The goal here is to find the isotropic strain at which InP (zinc blende) has a volume per atom of 26.75 Å³, within 0.10 Å³. We answer this with PBE, using the unnamed plane-wave code. Calculations are available at -4.11, -2.32, 0 and +0.69 % and at no other settings.

At 0 %, the first run gives a value of 26.46 Å³. We know that a stretched lattice has more volume per atom. With the current value too low, this points to +0.69 % as the next setting, which gives 27.01 Å³. Neither 0 % nor +0.69 % gives a result within the tolerance, although 26.75 Å³ lies between their results and no setting exists between them. Of the two, +0.69 % is closer, with 27.01 Å³. If we draw a straight line between the two results, it meets the target at about +0.36 %.